Screening of crystals of space group P2/m by Fermi velocity

Task: among 9 crystals of space group P2/m, find one with a Fermi velocity of 6.19 ×10⁵ m/s ± 0.20 ×10⁵ m/s. Candidates are calculated one by one with WC in FLEUR MaX-R8.1. The crystal structures had been relaxed beforehand with PBEsol.

The candidates are listed with their known mean atomic masses:

```
candidate	mean atomic mass (u)
FeCo2Ni	58.10
W3Mo	161.87
HfVMo2	105.33
TaW2Mo	161.15
ReW3	184.43
MnFe3	55.62
TaNbW2	160.38
Al2CoNi	42.90
Al2NiCu	44.05
```

Among crystals of space group P2/m, earlier results indicate that a higher mean atomic mass mostly goes with a higher Fermi velocity. The choice of candidates was guided by this.

1. The search begins with TaW2Mo, which gives 7.79 ×10⁵ m/s.
2. Too high. Next is HfVMo2, whose mean atomic mass is lower (105.33 u). Result: 3.92 ×10⁵ m/s.
3. Below target, hence a candidate with a higher mean atomic mass: TaNbW2 (mean atomic mass 160.38 u) gives 6.01 ×10⁵ m/s.

This matches the target within the tolerance, and the search ends with this crystal.